### A chosen in-plane stress for Al3Ga2BN6 (P31m), reached by varying the biaxial strain in the (0001) plane

The target for Al3Ga2BN6 (P31m) is an in-plane stress of -5.0 GPa, within 1.0 GPa. The setting to find is the biaxial strain in the (0001) plane, and PBEsol calculations in VASP 6.6.1 are used for it. Only a fixed set of settings can be run here: -2, -1, +1 and +2 %.

The search begins at -2 %, with a result of -11.0 GPa. So far the result is too low. We know that more stretching needs more tensile stress. That points to -1 %, which gives -5.3 GPa. Good enough. The search is finished.